The aim is to find the thickness of a film with (10-10) faces at which the mean nearest-neighbour distance of Ba4CdHgSn2 (R-3m) reaches 3.5100 Å, within 0.0070 Å. This is determined by calculations with PET-MAD-S 1.6 in UPET 0.3.1. The set of admissible settings is restricted to 3.5, 5.2, 6.9 and 8.7 Å.

The search begins at 6.9 Å, where the result is 3.3949 Å.
The result lies below the target. To establish which way the value moves, a further run is made at 3.5 Å. It yields 3.3638 Å.
Since the previous step led away from the target, the setting is moved to the other side, to 8.7 Å, where the result is 3.5058 Å.
This is sufficiently close to 3.5100 Å, and the search concludes at this point.